### Determination of the strain along [100] under uniaxial stress at which GaAl3As4 (Amm2) reaches a specified density

The aim is to determine the strain along [100] under uniaxial stress for which GaAl3As4 (Amm2) attains a density of 4.072 g/cm³, within a tolerance of 0.006 g/cm³. The calculations are carried out in the unnamed plane-wave code with PBEsol. Calculations are available only at the following settings: -3, -1.5, 0, +1.5 and +3 %.

A first calculation at 0 % returns 4.100 g/cm³.
So far the result is too high. It is known that stretching a crystal usually lowers its density. The search therefore moves to +3 %, which yields 4.043 g/cm³.
The straight line defined by the last two runs meets the target at approximately +1.5 %. The next run is therefore made at +1.5 %, the nearest available setting, giving 4.070 g/cm³.
This value meets the target of 4.072 g/cm³ within the tolerance, which concludes the search.

Each of the preceding runs appears below, listed in the order of calculation.

| strain (%) | density (g/cm³) |
|---|---|
| 0 | 4.100 |
| 3 | 4.043 |
| 1.5 | 4.070 |